For AuPdSn8 (C222), we look for the biaxial strain in the (100) plane that brings the volume per atom to 23.8 Å³, within 0.1 Å³. The runs are done with PET-OMAD-S in UPET. Runs can only be done at -3, -1.5, 0, +1.5 and +3 %. Nothing in between is available.

At 0 %, the first calculation yields 24.1 Å³. We know that stretching a crystal usually gives it more volume. With the value so far too high, the next setting to try is -3 %. It gives 23.4 Å³. Joining the last two results by a straight line gives about -1.3 % for the target. At -1.5 %, the nearest setting, the result is 23.8 Å³. This lies within the tolerance, and the search ends.